Target for this search: a bulk modulus of 102.1 GPa, within 4.0 GPa, among 11 crystals that contain silicon. The candidates are calculated one by one with MACE-MPA-0 in MACE 0.3.16. Earlier calculations provide the volume per atom for every candidate, as given in the following table.

```
candidate   structure  volume per atom (Å³)
Co4PtSi10        C2/m                 13.57
Si4GeSnC2         I-4                 16.10
Cd2SiSnN4          Pc                 14.11
HfTaSi4          C2/m                 15.35
ZrCoSi2Ge2        R3m                 16.49
NiMoSi2        P4/mmm                 12.64
TaSi3Ge2C2         Cm                 14.26
Ni3IrSi8       P4/mmm                 13.99
ZrTa2Si6         C222                 15.01
Zr2Si3O10        Imm2                 28.15
V6PdSi           Pm-3                 13.21
```

Among crystals that contain silicon, a larger volume per atom has in earlier results mostly gone with a lower bulk modulus, and the selection is made accordingly.

1. For V6PdSi, the first candidate, the calculation gave 171.0 GPa.
2. The value lies above the target. The next calculation was for Si4GeSnC2, which has a larger volume per atom (16.10 Å³), and the result was 103.5 GPa.

This identifies the crystal in question, and no further candidates were examined.